Using r2SCAN in GPAW, we will calculate the effective electron mass of 11 single layers that contain sulfur one by one until we find one at 0.272 mₑ, allowing a deviation of 0.030 mₑ. From earlier calculations we already know the band gap of each candidate. The table lists them.

```
candidate,band gap (eV)
W3MoSe2S6,1.7
Mo4TeSeS6,1.6
AlGa3In4Se2S6,2.4
Al8Te4Se3S,1.9
Al4Te2SeS,1.7
Pb4TeSeS2,1.6
Pd2Pt2TeSe4S3,1.5
Ga8Se5S3,2.6
Zr2PtSe2S4,1.4
TiSn3S8,0.8
Pb2SeS,1.8
```

Among single layers that contain sulfur, those with a larger band gap have mostly shown a smaller effective electron mass in earlier results. That rule guides the choice here.

1. Starting with Zr2PtSe2S4, the calculation yields 0.841 mₑ.
2. The value lies above the target. A crystal with a larger band gap is therefore next: AlGa3In4Se2S6, whose band gap is 2.4 eV. It gives 0.255 mₑ.

Here we have found the crystal we wanted, after two runs.